**Tuning the net spin moment per atom of Co (fcc) by thickness of a film with (001) faces**

The net spin moment per atom of Co (fcc) should reach 1.695 μB within 0.006 μB. The thickness of a film with (001) faces is varied to find the point. Method: PBEsol, program: VASP. The available settings are 3.5, 8.7, 13.8 and 19 Å. No others can be run.

The search starts at 19 Å, which gives 1.661 μB. An extreme setting was used for the first run. The value it gave was too low. The search can only move one way from there. 8.7 Å came next. It gave 1.698 μB. Done. 8.7 Å, with 1.698 μB. Total: two runs.